Sought is the biaxial strain in the (10-10) plane at which LiNbO2 (P6_3/mmc) has a density of 5.770 g/cm³, within 0.020 g/cm³. Calculations with SOGGA in VASP are used. Calculations can be carried out only at -2, -1, 0, +1 and +2 %.

Starting at -1 %, the result is 5.965 g/cm³.
It is known that stretching a crystal usually lowers its density. With the current value too high, +1 % was therefore chosen next, and 5.774 g/cm³ was obtained.
This result lies within the tolerance of the target value, so no further runs were made.